Using HSE06@PBE in GPAW, we calculate the ionisation energy of 10 sheets that contain tungsten one at a time until one reaches 4.79 eV, within 0.03 eV. The structures come from an earlier relaxation with r2SCAN. The next table collects the band gap for each candidate, as found in earlier calculations.

```json
[
  {"candidate": "W2SeS3", "band gap (eV)": 2.2},
  {"candidate": "WSe2", "band gap (eV)": 2.0},
  {"candidate": "Nb2WSe6", "band gap (eV)": 0.4},
  {"candidate": "WO2", "band gap (eV)": 2.2},
  {"candidate": "W2MoTe4Se2", "band gap (eV)": 1.6},
  {"candidate": "WMo2Se6", "band gap (eV)": 1.9},
  {"candidate": "W2MoSe2S4", "band gap (eV)": 2.1},
  {"candidate": "WTe2", "band gap (eV)": 1.4},
  {"candidate": "WMoSe2S2", "band gap (eV)": 2.1},
  {"candidate": "W2MoTe2Se2S2", "band gap (eV)": 1.8}
]
```

Among sheets that contain tungsten, a larger band gap mostly goes with a higher ionisation energy, according to earlier results. This guides our next pick.

1. Our first choice, WMoSe2S2, yields 5.65 eV.
2. The value is too high. Next comes WTe2, whose band gap of 1.4 eV is smaller, and it gives 4.81 eV.

This is the crystal we are looking for, so the search stops here.